## The band gap of Na2HgO2 (I4/mmm) and the biaxial strain in the (001) plane that delivers it

Calculations with HSE06@PBE, run in GPAW 26.7.0, are used to find the biaxial strain in the (001) plane that brings the band gap of Na2HgO2 (I4/mmm) to 2.969 eV, allowing 0.020 eV either way. Each structure had first been relaxed with PBEsol, a separate method from that used for the calculations themselves. Only certain settings are open to the calculations here, namely -4.5, -3, -1.5 and 0 %.

A first calculation at −4.5 % comes out at 2.922 eV. The search began at an extreme setting, and the result came out too low. That leaves settings on one side only. Trying −1.5 % next gives 3.069 eV. Drawing a straight line through the two most recent results puts the target near −3.5 %. We run at −3 %, the closest setting on offer, and get 2.999 eV. The target of 2.969 eV falls in the gap between two neighbouring settings, −4.5 % and −3 %, and neither result is within the tolerance. The search therefore stops with −3 % as the closest, at 2.999 eV. Drawing a straight line between the two results suggests the target would be met at about −3.6 %.